Goal: a maximum zone-centre phonon frequency without LO shift of 208.77 cm⁻¹ ± 20.00 cm⁻¹ among 10 crystals of three elements. Candidates are calculated one by one (PBE, GPAW).

Each candidate's volume per atom, taken from earlier calculations, is listed below.

| candidate | structure | volume per atom (Å³) |
|---|---|---|
| CdCuS2 | P-4m2 | 21.6 |
| Zn3Te2Se | P6_3mc | 27.4 |
| Sn3TeSe2 | Immm | 29.4 |
| In2TeC | R3m | 25.4 |
| TiRu2Mo | P4/mmm | 14.7 |
| K4SnS4 | P-43m | 31.5 |
| ZnCd3Se4 | P-43m | 27.9 |
| GeSnO3 | Amm2 | 13.8 |
| BaSnN3 | cubic perovskite | 15.8 |
| TiSiC2 | P6_3mc | 11.9 |

In earlier results for crystals of three elements, volumes per atom and maximum zone-centre phonon frequencies without LO shift mostly move in opposite directions, a larger volume per atom going with a lower maximum zone-centre phonon frequency without LO shift. This guides the choice.

1. ZnCd3Se4 comes first and yields 181.79 cm⁻¹.
2. Below the target, so a smaller volume per atom is needed: Zn3Te2Se, at 27.4 Å³, gives 220.09 cm⁻¹.

The result meets 208.77 cm⁻¹ within the tolerance, and this crystal is the one looked for.